For ZrHfC2 (R-3m), we look for the biaxial strain in the (0001) plane giving a volume per atom of 12.32 Å³, accepting results within 0.01 Å³. The calculations use PET-OMAD-S in UPET 0.3.1. Runs are possible at -1.5, -1, -0.5 and 0 % and at no other setting.

At 0 %, the initial run yields 12.48 Å³. At this point the result is too high. It is known that stretching a crystal usually gives it more volume, so the search moves to -1 %, obtaining 12.32 Å³. With this value inside the tolerance, the workflow finishes.